## Tuning the density of Si5GeN8 (R-3m) by pressure

This section records a search for the pressure at which the density of Si5GeN8 (R-3m) equals 4.606 g/cm³ to within 0.008 g/cm³. All runs used PET-OMAD-S in UPET 0.3.1. I can only run the calculation at the following settings: 0, 3, 6, 9 and 12 GPa.

At 9 GPa, the first run gives 4.630 g/cm³. So far the value is too high. Since pressure raises the density, I moved to 6 GPa, which gives 4.588 g/cm³. No available setting meets the target. The results for the neighbouring settings 6 GPa and 9 GPa enclose 4.606 g/cm³, yet both fall outside the tolerance. I list 6 GPa as the closest, with 4.588 g/cm³, and linear interpolation between the two gives about 7.3 GPa.